Solving for the share of Mg replaced by Cd at which MgO (rock salt) reaches a target Young's modulus

The question is at which share of Mg replaced by Cd the Young's modulus of MgO (rock salt) reaches 195.49 GPa. A tolerance of 6.00 GPa is allowed. Calculations with SevenNet-l3i5 in SevenNet 0.13.0 answer it. The search is limited to the settings 0, 25, 50, 75 and 100 %.

We start at 100 %. The result is 113.93 GPa. An extreme setting was tried first. The value there is too low. Only one direction is left open. Setting 75 % is run next. It yields 132.85 GPa. The last step went the right way but not far enough. So the next run is at 50 %, further on. It gives 158.34 GPa. Draw a straight line through the last two points. It meets the target near 14 %. At 25 %, the closest setting, we get 193.76 GPa. That lies within the tolerance. The search took four runs.